At which biaxial strain in the (001) plane does the volume per atom of AlAs (zinc blende) come to 23.084 Å³, within 0.020 Å³? PBEsol calculations in VASP were used to find out. Only the settings 0, +0.75, +1.5 and +2.25 % were available for runs.

Run one was done at 0 % and gave 22.921 Å³. Because stretching a crystal usually gives it more volume, and because the value so far was too low, the search continued with +0.75 %. This run gave 23.088 Å³. That value lay within the tolerance, and the search was closed. An interpolation between the runs put exactly 23.084 Å³ at approximately +0.732 %.